# Crystals that contain titanium: looking for a suitable density

The question was which of 11 crystals that contain titanium has a density of 4.8 g/cm³, to within 0.2 g/cm³. I calculated the density for one candidate at a time with PBEsol in VASP.

Here are the candidates with their mean atomic mass, which we already know:

| candidate | mean atomic mass (u) |
|---|---|
| HfTiCd2O6 (R3) | 55 |
| TiWO4 (Pc) | 49 |
| HfTiWN3 (P3m1) | 75 |
| Zr3TiSi4 (Pm) | 54 |
| Ti6C5 (C2/m) | 32 |
| TiFeBi2O6 (C2/m) | 62 |
| TiCrWN3 (P-3m1) | 54 |
| Ba2HfTiO6 (P4/mmm) | 60 |
| Ba2TiMoO6 (P4/mmm) | 51 |
| Ti2PdSi2 (P4/mbm) | 52 |
| TiRuMo2N2 (Imm2) | 61 |

Past results for crystals that contain titanium show the mean atomic mass and density rising together for the most part, with a higher mean atomic mass generally meaning a higher density. That shaped the order of the search.

1. TiWO4 was calculated first and gave a density of 8.2 g/cm³.
2. With the result too high, I turned to Ti6C5, which has a lower mean atomic mass (32 u), and obtained 4.8 g/cm³.

This crystal fits the target, so no further candidates needed checking.